A worked example: screening crystals that contain magnesium by shear modulus

Which of these 11 crystals that contain magnesium has a shear modulus of 92.1 GPa, to within 1.0 GPa? To find out, we calculate the shear modulus for one candidate at a time, using PET-OMAD-S in UPET.

Earlier calculations give us the volume per atom of every candidate. These values are collected in the following table.

```
candidate   structure  volume per atom (Å³)
MgCdSeS            Cm                25.330
Mg5Zn5Au2          Pm                17.702
LiMg2Pt       Heusler                16.089
Na4MgCd          I422                30.687
Mg3ZnGe2O8       R-3m                10.159
Mg4Te3S         Pm-3m                23.808
LiMgPtSn        F-43m                16.485
Mg4AgAu3        Im-3m                17.306
MgZrGaRu        F-43m                16.550
MgHgS2         P4/mmm                19.025
MgBeSe2          P3m1                21.270
```

When we choose among the candidates, a pattern from earlier results helps. In crystals that contain magnesium, those with a larger volume per atom mostly have a lower shear modulus.

To begin, we calculate MgCdSeS and obtain a shear modulus of 15.1 GPa.

Since the value is too low, a crystal with a smaller volume per atom is chosen next. This is Mg3ZnGe2O8, with 10.159 Å³, and it gives 92.4 GPa.

This lies close enough to 92.1 GPa, so the search ends with this crystal after two runs.